Which of 8 crystals that contain titanium has a density of 4.199 g/cm³, within 0.060 g/cm³? To answer this, we calculated the density of the candidates one at a time, with r2SCAN in the unnamed plane-wave code. Below, each candidate appears with its mean atomic mass, which was available from the outset.

| candidate | structure | mean atomic mass (u) |
|---|---|---|
| TiP | rock salt | 39.4 |
| Ti2CuAg | P4mm | 66.8 |
| La3Ti2AlO9 | P4/mmm | 45.6 |
| Ti3Ag | P6_3/mmc | 62.9 |
| Zr2TiN3 | P-3m1 | 45.4 |
| Zr2TiZn | P4/mmm | 73.9 |
| Ti3W3Sb2 | R32 | 117.3 |
| Ti3Nb3Si4 | Amm2 | 53.5 |

Among crystals that contain titanium, a higher mean atomic mass has generally gone together with a higher density in earlier results, so the search was steered accordingly. For Ti3Nb3Si4, the first candidate, the density turned out to be 5.732 g/cm³. This is too high, so we turned next to a crystal with a lower mean atomic mass, namely Zr2TiN3, whose mean atomic mass is 45.4 u. It gave 6.721 g/cm³. With Zr2TiN3, the result moved away from the target instead of toward it, a reminder that the mean atomic mass does not decide everything. The search continued. With the value above the target, we moved to TiP, whose mean atomic mass of 39.4 u is lower, and found 4.233 g/cm³. This is the crystal that was sought, so the search ended here after three runs.